At which pressure does the density of NdIO (P4/nmm) come to 6.9 g/cm³, within 0.1 g/cm³? We determine this with MACE-MPA-0+D3(BJ) in MACE. The available settings are 0, 2, 4 and 8 GPa, and no others.

The search begins at 0 GPa, where the result is 6.5 g/cm³. So far the result is too low, and pressure raises the density. The search therefore continues with 4 GPa and obtains 7.3 g/cm³. A linear estimate from the last two runs places the target near 2.0 GPa. We run at 2 GPa, the closest setting available, and obtain 6.9 g/cm³. The value falls within the tolerance, and the search concludes here.